# The volume per atom of WMoSeS3 (P3m1) as a function of pressure, with a search for a target value

Here I determine, with LDA calculations in Quantum ESPRESSO, the pressure at which WMoSeS3 (P3m1) has a volume per atom of 17.27 Å³ within 0.04 Å³. I can give results for 0, 1, 2 and 3 GPa only, since these are the settings at which runs are possible.

My first run is at 0 GPa and yields 17.59 Å³. The last result was too high. Since pressure lowers the volume per atom, the target lies toward 2 GPa, and that run gave 16.99 Å³. Drawing a straight line through the last two results, I expect the target at about 1.1 GPa. At 1 GPa, the nearest setting, I get 17.26 Å³. That is close enough to the target of 17.27 Å³, and the search ends here.